## Finding the share of Si replaced by Pb that gives Si3Ge5Sn2 (C2) a chosen density

At what share of Si replaced by Pb does the density of Si3Ge5Sn2 (C2) come to 5.797 g/cm³, within 0.100 g/cm³? I answered this with MACE-MPA-0 calculations in MACE. The calculations were limited to the settings 0, 33.3, 66.7 and 100 %. Any answer therefore refers to one of these values rather than to a point in between.

The search began with a run at 100 %, giving 6.607 g/cm³. The first run used the setting at one end of the available range, and the value it gave was too high. This meant that only the settings on one side of it were left to try, so the next run used 33.3 %, which gave 5.465 g/cm³. A linear estimate from the last two runs puts the target at roughly 53 %, so the next run was at 66.7 %, the closest setting available. It gives 6.090 g/cm³. Although 5.797 g/cm³ falls between the results for the adjacent settings 33.3 % and 66.7 %, neither result is within the tolerance, so no suitable setting was found. The best available is 66.7 %, which gives 6.090 g/cm³. A linear estimate between the two places the target at about 51 %.